### Finding a crystal of chosen minimum direct gap among films with (100) faces

The aim is to find, among 9 films with (100) faces, one with a minimum direct gap of 2.80 eV, to within 0.08 eV. The minimum direct gap is calculated with PBEsol in VASP, one candidate at a time. Earlier calculations supply the mean nearest-neighbour distance for the candidates, tabulated here.

| candidate | crystal structure | film | mean nearest-neighbour distance (Å) |
|---|---|---|---|
| MgZnHgTe3(100) | Imm2 | 4.5 Å | 2.66 |
| ScTaO4(100) | I-4m2 | 5.9 Å | 1.93 |
| Ag3PS4(100) | Pmn2_1 | 11.3 Å | 2.20 |
| In3AsPN(100) | Imm2 | 4.0 Å | 2.31 |
| InBAsP(100) | Pmn2_1 | 5.5 Å | 2.11 |
| Y3P3S2O10(100) | – | 10 Å, S at the surface | 1.73 |
| LiSnSb(100) | Cmc2_1 | 6.4 Å | 2.86 |
| Te5Se(100) | C2 | 17.6 Å | 2.76 |
| Ag2GeS3(100) | Cmc2_1 | 5.8 Å | 2.29 |

For films with (100) faces, earlier data link a larger mean nearest-neighbour distance to a smaller minimum direct gap in most cases, and this steers the selection.

The search starts with Te5Se(100), which gives 0.56 eV. Below target. Next is Y3P3S2O10(100), whose mean nearest-neighbour distance is smaller, at 1.73 Å. It returns 2.80 eV. The result is close enough to the target, and the search among crystals stops here.